The question is which of 12 crystals of three elements reaches a density of 7.93 g/cm³ within 0.20 g/cm³. Calculations with SevenNet-0 in SevenNet 0.13.0 address one candidate at a time. The table lists the mean atomic mass of each candidate, known beforehand.

```
candidate         mean atomic mass (u)
Ag2IBr (P4/mmm)                    106
Sc3AlN4 (C2/m)                      27
ZrHf3O8 (Amm2)                      63
YScTe2 (R-3m)                       97
Sr2PbO4 (I4/mmm)                    64
InBP2 (P-4m2)                       47
In4Bi3As (P-43m)                   145
Nb3Mn8Al (P3m1)                     62
V3AlO6 (R3)                         28
ZrHfMo4 (F-43m)                    109
CsPbI3 (Pnma)                      144
AlCo2O4 (Imma)                      30
```

For crystals of three elements, earlier results indicate that mean atomic masses and densities mostly rise together. Candidates are chosen accordingly.

First candidate: ZrHfMo4. Its density is 9.87 g/cm³. A candidate with a lower mean atomic mass should bring the value down. The next one is ZrHf3O8, whose mean atomic mass is 63 u, and it gives 9.17 g/cm³. Too high. Next is AlCo2O4, with the lower mean atomic mass of 30 u, giving 4.86 g/cm³. From a straight line through the last two points, the target corresponds to a mean atomic mass of about 54 u. InBP2, at 47 u, comes nearest among those left and yields 4.41 g/cm³. Against the rule of thumb, InBP2 lies further from the target. So mean atomic mass does not decide alone. The search goes on. Because the last result falls short of the target, Nb3Mn8Al is taken next for its higher mean atomic mass of 62 u. Its result is 7.93 g/cm³. This is the crystal that was sought. The search ends.